Which of 10 crystals of space group P4/mmm has a Fermi velocity of 2.59 ×10⁵ m/s, within 0.30 ×10⁵ m/s? The Fermi velocity is calculated with PBEsol in VASP 6.6.1, one candidate at a time. Known values of the mean atomic mass for the candidates are as follows.

| candidate | mean atomic mass (u) |
|---|---|
| ZnPbSeS | 96 |
| AlFe2Co | 49 |
| GaSnTe2 | 111 |
| AuSn | 158 |
| SrCd2Ag | 105 |
| MnCd2 | 93 |
| InCdTeSe | 108 |
| TaAl2W | 105 |
| NbZn2Fe | 70 |
| In2AgN | 88 |

Among crystals of space group P4/mmm, a higher mean atomic mass has in earlier results mostly gone with a higher Fermi velocity. The search makes use of this.

1. Starting with MnCd2, the result is 5.11 ×10⁵ m/s.
2. Since the result is too high, NbZn2Fe is chosen next for its lower mean atomic mass of 70 u. The result is 4.14 ×10⁵ m/s.
3. As the value is above the target, AlFe2Co is tried next, having a lower mean atomic mass (49 u). It yields 2.42 ×10⁵ m/s.

This lies within the tolerance of the target, and the crystal is the one looked for. The search ends after three runs.